This search targets a uniaxial stress of -0.6 GPa (within 0.1 GPa) for ZrW3Se8 (Pmm2), varying the strain along [001] under uniaxial stress. All runs use GFN1-xTB in tblite. Runs can be performed at -1, -0.5, +0.5 and +1 %, but not at any intermediate setting.

A first run at -1 % gives -1.2 GPa. The value we have is too low, and more stretching needs more tensile stress. This places the next run at +0.5 %, which returns 0.6 GPa. A linear estimate from the last two results points to about -0.50 %, so we run at -0.5 % and obtain -0.6 GPa. That result meets the target of -0.6 GPa within the tolerance, and we stop after three runs.